The question is at which biaxial strain in the (0001) plane the electronic permittivity of WMoS4 (P-6m2) comes to 12.09, within 0.01. It is settled by PBE+D3(BJ) calculations run in VASP. The settings open to us are limited to -2, -1, 0, +1 and +2 %.

A first calculation at 0 % yields 12.17. Too high, with no direction known from one run. Second run at -2 %: 12.06. The last two runs give a linear estimate of about -1.5 %. Nearest available: -1 %, with 12.09. Target reached within the tolerance after three runs, so no further runs are needed.